Suppose we need a crystal with a density of states near the Fermi level of 1.17 states/eV per atom, within 0.03 states/eV per atom, from a set of 9 crystals that contain titanium. Calculations with PBEsol in VASP 6.6.1 are done for one candidate after another.

The table below lists the volume per atom of each candidate, taken from earlier calculations.

| candidate | volume per atom (Å³) |
|---|---|
| Ti2CN (Pmmn) | 9.598 |
| Hf2TiP2O (I4/mmm) | 15.303 |
| HfTiCuP3 (Pmm2) | 14.964 |
| TiAlNi6 (Pmm2) | 11.149 |
| Ti2FeSeO3 (Cm) | 12.186 |
| TiTa (WC type) | 17.367 |
| TiZnCu2 (Heusler) | 12.905 |
| Ti2TaAl3 (Pmmm) | 15.953 |
| HfTi8 (Amm2) | 16.938 |

For crystals that contain titanium, a larger volume per atom mostly goes with a higher density of states near the Fermi level, as earlier results show. We use this to choose among the candidates.

1. For Hf2TiP2O, the first candidate, the result is 0.71 states/eV per atom.
2. The result is too low. Following the rule of thumb, we pick HfTi8, which has a larger volume per atom of 16.938 Å³, and obtain 0.96 states/eV per atom.
3. This is too low, so we turn to a crystal with a larger volume per atom: TiTa, with 17.367 Å³. It gives 1.44 states/eV per atom.

A search of this kind can end without a result, and this one did. The rule that steered the search, together with the values already obtained, places the wanted volume per atom between 16.938 Å³ and 17.367 Å³. None of the remaining candidates lies in that interval, and the closest result, 0.96 states/eV per atom, belonged to HfTi8.